Sheets that contain sulfur with a chosen band gap

Which of these 9 sheets that contain sulfur has a band gap of 1.235 eV, within 0.040 eV? The band gap is calculated with LAK in VASP 6.6.1, one candidate at a time.

Here are the candidates together with their mean nearest-neighbour distance, as found in earlier calculations.

```
candidate	mean nearest-neighbour distance (Å)
Pt2SnSe4S2	2.4892
AlS	2.3108
GaS	2.3559
InS	2.5511
InGe2SbS5	2.6900
PtSeS	2.4440
AlGa2In3Se3S3	2.5071
SrBiS2F	2.5760
InSbTe2S	2.8959
```

Earlier results for sheets that contain sulfur show that those with a larger mean nearest-neighbour distance mostly have a smaller band gap, which helps guide the choice.

A first calculation for SrBiS2F yields a band gap of 1.399 eV. That is above the target. Next comes InGe2SbS5, with a larger mean nearest-neighbour distance of 2.6900 Å, and it gives 1.241 eV. This is the crystal that was being looked for, so the search ends here.